At which biaxial strain in the (11-20) plane does the mean nearest-neighbour distance of AlInSbP (P3m1) come to 2.512 Å, within 0.002 Å? This was determined from PBEsol calculations in VASP. Only the settings 0, +0.75, +1.5 and +2.25 % are accessible in the present set of runs.

We started at +0.75 %, which gives 2.499 Å. At this stage the result was too low. It is known that stretching a crystal usually moves its atoms apart, so +2.25 % was chosen next, giving 2.515 Å. The runs at +0.75 % and +2.25 % bracket the target. An intermediate run at +1.5 % gives 2.507 Å. Neither +1.5 % nor +2.25 %, which are neighbouring settings, gives a result within the tolerance, although the target of 2.512 Å lies between their values. The closest result is that of +2.25 %, namely 2.515 Å. A linear estimate between the two points gives about +1.97 %.